To find the biaxial strain in the (100) plane at which Cu3Au7 (C2) has a mean nearest-neighbour distance of 2.7324 Å (within 0.0040 Å), I did a series of PBE runs with GPAW. Bear in mind that the only settings available for runs are -3, -1.5, 0, +1.5 and +3 %.

To begin with I did a run at -1.5 % and got 2.7079 Å. Because stretching a crystal usually moves its atoms apart, a value that is too low tells you which side of the range to search. I therefore went to 0 % and got 2.7321 Å. That falls within the tolerance, so no further runs were needed.